Calculations with LDA in SIESTA are used to search 12 crystals of space group P-4m2 that contain germanium for one with a band gap of 0.261 eV, within 0.060 eV. Only one candidate is calculated at a time.

The following table gives the known mean atomic mass of every candidate.

```
candidate,mean atomic mass (u)
Ge3Pb,106.27
Si3Ge,39.22
GeSnPb2,151.44
Si7Ge,33.65
ZrGe3O8,36.43
LiAgGeN2,43.09
GeSiC2,31.18
ZrGeO4,37.98
Ti2Pt2SiGe,97.77
Ge3C,57.48
Si2GeC,35.20
TiGeO4,30.75
```

Earlier results for crystals of space group P-4m2 that contain germanium show that those with a higher mean atomic mass mostly have a smaller band gap. This is used to guide the choice of the next candidate.

The search is begun with Si7Ge, for which 0.428 eV is obtained. Since the result exceeds the target, the next candidate should have a higher mean atomic mass. LiAgGeN2 is chosen (43.09 u), and 0.000 eV is obtained. A straight line through the last two results puts the target at a mean atomic mass of about 37.33 u. Of the remaining candidates, ZrGeO4 comes nearest (37.98 u), and it gives 0.868 eV. The value lies above the target. A candidate with a higher mean atomic mass is therefore needed, and Si3Ge, with 39.22 u, is calculated, giving 0.245 eV. This crystal meets the target within the tolerance, and no further candidates are examined after four runs.